The question here is which of 8 crystals that contain fluorine has a volume per atom of 17.40 Å³ to within 0.40 Å³. We calculate the volume per atom candidate by candidate with PW91, using GPAW. The mean atomic mass is already known for every candidate and is listed below.

| candidate | structure | mean atomic mass (u) |
|---|---|---|
| TlF3 | R-3c | 65.34 |
| BaClF | P4/nmm | 63.93 |
| CaPdF6 | R-3 | 32.56 |
| LaH2F | P6/mmm | 39.98 |
| CaF2 | fluorite | 26.02 |
| Na2YTe2F | Cmmm | 68.18 |
| CaF2 | Pnma | 26.02 |
| SrZnF4 | P4/mmm | 38.17 |

For crystals that contain fluorine, earlier results indicate that the volume per atom is mostly larger where the mean atomic mass is higher. We rely on this when choosing candidates.

We begin with CaF2 (fluorite), whose volume per atom comes out at 13.86 Å³. To bring the result up, we pick a crystal with a higher mean atomic mass, namely SrZnF4 (38.17 u), and obtain 13.59 Å³. Contrary to the rule of thumb, SrZnF4 takes us further from the target. The mean atomic mass evidently does not decide everything, and the search goes on. Since the value is too low, the next candidate should have a higher mean atomic mass. We chose LaH2F, with 39.98 u, and found 17.63 Å³. That result lies within the tolerance, which makes this crystal the one sought. The search took three runs in total.